Search of crystals that contain cadmium for a wanted minimum direct gap

Which of these 12 crystals that contain cadmium has a minimum direct gap of 2.6 eV, give or take 0.1 eV? One candidate at a time, SCAN+rVV10 calculations in VASP answer that.

Based on earlier calculations, the candidates have the following formation energy:

| candidate | structure | formation energy (eV/atom) |
|---|---|---|
| MgCd3Se2S2 | R3m | −0.9259 |
| Zn3CdSe4 | P-4m2 | −0.7273 |
| Cd2HgSeS2 | Imm2 | −0.5577 |
| HfCdN2 | P3m1 | −1.0391 |
| Ba4CdO5 | I4/m | −2.5098 |
| Cd2TeSe | I-42d | −0.5475 |
| HfCdO3 | R-3 | −2.8669 |
| ZnCd2SeS2 | Imm2 | −0.7902 |
| CdSe | zinc blende | −0.6669 |
| CdSiP2 | I-42d | −0.2641 |
| MgCd2S3 | Immm | −1.0416 |
| CdSe | P6_3/mmc | −0.5695 |

The choice is guided by a trend seen in earlier results for crystals that contain cadmium: a higher formation energy mostly goes with a smaller minimum direct gap.

1. First up is CdSe (zinc blende), which gives 0.9 eV.
2. The value falls short, so the choice falls on Ba4CdO5, which has a lower formation energy of −2.5098 eV/atom. It gives 2.6 eV.

This crystal matches 2.6 eV within tolerance, which ends the search.